Which biaxial strain in the (0001) plane gives Al2AsP (R3m) the wanted minimum direct gap

The minimum direct gap of Al2AsP (R3m) was to be brought to 2.557 eV, within 0.005 eV, by choosing the biaxial strain in the (0001) plane. Each run used r2SCAN in VASP 6.6.1. The crystal structures had been relaxed with PBE before these calculations. Runs were possible only at -3, -2, -1 and 0 %.

The first run, at 0 %, gave 2.571 eV. Since the opening run sat at the edge of the available settings and came out too high, only one direction was left to search. -1 % followed and returned 2.559 eV. This was within the tolerance, and the search for 2.557 eV ended after two runs.